## Finding a suitable mean nearest-neighbour distance among crystals that contain ruthenium

We ask which of 11 crystals that contain ruthenium has a mean nearest-neighbour distance of 2.40 Å, within 0.01 Å. The mean nearest-neighbour distance is calculated with PBE in VASP 6.6.1, one candidate at a time. The following table gives the mean atomic mass, already available for all candidates.

```
candidate,structure,mean atomic mass (u)
NbRuSb,half-Heusler,105.25
Sc4Al3Ru,Im-3m,45.23
Sc2TaNbRu4Si4,Pm,73.37
Ti3TaNb4Ru8,P4mm,94.05
K2TlRuF6,Fm-3m,49.76
Co2NiRuSi8,P4/mmm,41.86
RuRe,P-6m2,143.64
RuSi,NiAs type,64.58
Ni3RuSi8,Cmmm,41.82
PdRu,CsCl type,103.75
NiPtRu2Si8,R3m,56.72
```

Within crystals that contain ruthenium, earlier results link a higher mean atomic mass to a larger mean nearest-neighbour distance in most cases, which offers a guide for the search.

1. The search starts with NbRuSb, whose mean nearest-neighbour distance is found to be 2.68 Å.
2. Being above the target, this result leads us to NiPtRu2Si8, which has a lower mean atomic mass of 56.72 u. The calculation returns 2.41 Å.

That crystal meets the target within the tolerance, so the search concludes here, having taken two runs.